### Searching films that contain silicon for a given work function

Which of 12 films that contain silicon has a work function of 4.83 eV, within 0.02 eV? The work function is calculated with PBEsol in GPAW 26.7.0, one candidate at a time. The mean nearest-neighbour distance of each candidate is known from earlier calculations and is listed below.

| candidate | crystal structure | film | mean nearest-neighbour distance (Å) |
|---|---|---|---|
| TiSi2(001) | Cmcm | 5.3 Å | 2.48 |
| TiNiSiGe(100) | Pmn2_1 | 5.7 Å | 2.45 |
| CoNi2Si6(001) | Immm | 22.7 Å | 2.30 |
| CoPtSiGe(110) | P4mm | 9.3 Å | 2.36 |
| TaW3Si8(010) | Cmmm | 7.9 Å | 2.54 |
| TiVSi2Ge2(100) | C2 | 8.3 Å | 2.50 |
| Pt2SiGe(010) | P2_1/m | 3.6 Å | 2.44 |
| Ti3Si2Ge10(001) | – | 11 Å, Si at the surface | 2.58 |
| TiMoSi2(010) | P2_1/m | 9.9 Å | 2.45 |
| Fe3Si(110) | Fm-3m | 7.9 Å | 2.39 |
| Co2SiGe(100) | P2_1 | 8.9 Å | 2.32 |
| CoNiSi4(11-20) | R-3m | 5.7 Å | 2.30 |

For films that contain silicon, earlier results suggest that a larger mean nearest-neighbour distance usually comes with a smaller work function, so the choice follows that trend. For CoNi2Si6(001), chosen first, the result is 4.87 eV. The value is too high. Moving to a larger mean nearest-neighbour distance, we calculate CoPtSiGe(110), whose mean nearest-neighbour distance is 2.36 Å, and obtain 5.01 eV. The rule of thumb fails for CoPtSiGe(110), whose result moved away from the target. The mean nearest-neighbour distance is a guide, not a complete description, and further candidates are needed. Since the value exceeds the target, we turn to a crystal with a larger mean nearest-neighbour distance, Pt2SiGe(010) (2.44 Å). Its result is 4.83 eV. This crystal is the one sought, and the search ends.